Search over biaxial strain in the (110) plane for a target volume per atom of ZnGa4CdO8 (F-43m)

The question here is at which biaxial strain in the (110) plane the volume per atom of ZnGa4CdO8 (F-43m) comes within 0.02 Å³ of 10.58 Å³. I answered it with PBEsol calculations in VASP. Only the settings -3.6, -2.4, -1.2 and 0 % are open to calculation here.

A first calculation at 0 % gives 10.98 Å³. The current value is too high. From physics, stretching a crystal usually gives it more volume. The next setting is therefore -1.2 %, and there the value is 10.84 Å³. Drawing a straight line through the last two points puts the target at about -3.4 %. At -3.6 %, the closest available setting, the result is 10.57 Å³. That result lies close enough to the target of 10.58 Å³, and the search stops after three runs.